Search over share of Si replaced by Al for the lattice parameter c of HfTi7Si8 (Pm)

The share of Si replaced by Al giving HfTi7Si8 (Pm) a lattice parameter c of 8.277 Å (within 0.003 Å) is sought. Each run uses r2SCAN in the unnamed code. Runs are available only at 0, 3.12, 6.25 and 12.5 %.

First run at 6.25 % gives 8.301 Å. Too high. One run does not show the direction, so a second run at 3.12 %: 8.292 Å.

The last step helped but did not reach the target, so 0 % is next. It gives 8.278 Å. The result is close enough to 8.277 Å. Search ends.

The runs so far are listed below in chronological order.

```
share replaced (%)  c (Å)
6.25                8.301
3.12                8.292
0                   8.278
```